## Required biaxial strain in the (110) plane for a target phonon-limited hole mobility at 300 K in Si (diamond)

The phonon-limited hole mobility at 300 K of Si (diamond) depends on the biaxial strain in the (110) plane. Target: 1845 cm²/(V s), tolerance 1 cm²/(V s). Each run is a PBEsol calculation in Quantum ESPRESSO 7.5. Mobilities combine HSE06 bands (VASP) with GGA electron–phonon couplings (Quantum ESPRESSO). The calculations cover 0, +1.2, +2.4 and +3.6 %. No other settings are available.

We begin at 0 % and get 552 cm²/(V s). Too low on the first run, which used an end setting. The remaining settings all lie on one side. Next: +1.2 %. Result: 1612 cm²/(V s).

Right direction, too small a step. We go on to +2.4 %. Result: 1843 cm²/(V s). Moving the right way, but not yet there. Next run: +3.6 %. It gives 1849 cm²/(V s). No setting meets the tolerance. The target 1845 cm²/(V s) lies between the results for +2.4 % and +3.6 %, two neighbouring settings. Neither is close enough. The nearest is +2.4 %, with 1843 cm²/(V s). A straight line between the two results reaches the target at about +2.8 %.